Our question is simple to state: what strain along [001] under uniaxial stress brings the volume per atom of Ti3Mo5N8 (Pmm2) to 10.10 Å³, to within 0.01 Å³? Calculations with PET-MAD-S 1.6 in UPET 0.3.1 will tell us. Runs are available at -1.5, 0, +1.5 and +3 % and at no other settings.

Starting at 0 %, the calculation returns 9.93 Å³.

The result is too low, and stretching a crystal usually gives it more volume. Following that, we choose +1.5 % for the next run and obtain 10.01 Å³.

A linear estimate from the last two runs points to about +3.2 %. The nearest setting available is +3 %, and there the result is 10.10 Å³.

That is within the tolerance, and no further runs are needed.